# Determining the biaxial strain in the (0001) plane that yields a target density in BiFeO3 (R3c)

For BiFeO3 (R3c), the biaxial strain in the (0001) plane is to be found at which the density equals 8.594 g/cm³ within 0.020 g/cm³. To this end, a series of calculations is performed in VASP with PBEsol. Runs were possible at -1.5, 0, +1.5 and +3 % only, and the discussion below is confined to these settings.

The search begins at +1.5 %, where the result is 8.438 g/cm³. At 0 %, the calculation gives 8.586 g/cm³. This setting was selected because the preceding value was too low and because stretching a crystal usually lowers its density. With this result, the target of 8.594 g/cm³ is met within the tolerance, and the search concludes after two runs.